For Zn6Hg2SeS7 (P3m1), the task is to find the biaxial strain in the (11-20) plane at which the band gap comes to 1.59 eV, give or take 0.01 eV. The runs were done with HSE06@PBE in GPAW 26.7.0. Before these calculations, the structures were relaxed with PBE, which is a different method from the one used for the values here. Keep in mind that we can only run the calculations at -2, -1, 0, +1 and +2 %, so the answer has to be one of those settings.

At 0 %, the starting point, the result is 1.69 eV.

That is too high, and one run alone does not tell which way to go, so the second run is at +1 %. It gives 1.59 eV.

This result is within the tolerance, which ends the search.